Tuning the mean nearest-neighbour distance of AlAs (rock salt) by share of Al replaced by Ga

For AlAs (rock salt), the share of Al replaced by Ga is adjusted until the mean nearest-neighbour distance comes to 2.675 Å, within 0.002 Å. The mean nearest-neighbour distance is calculated with PBE in GPAW. Runs are available only at 0, 25, 50, 75 and 100 %.

Starting at 25 %, the calculation gives 2.666 Å.

This is below the target. A second run at 0 % is needed to see the trend. It gives 2.655 Å.

A linear estimate from the last two runs puts the target near 45 %. The closest setting is 50 %, which gives 2.674 Å.

The search finished after three runs. The last result is within the tolerance.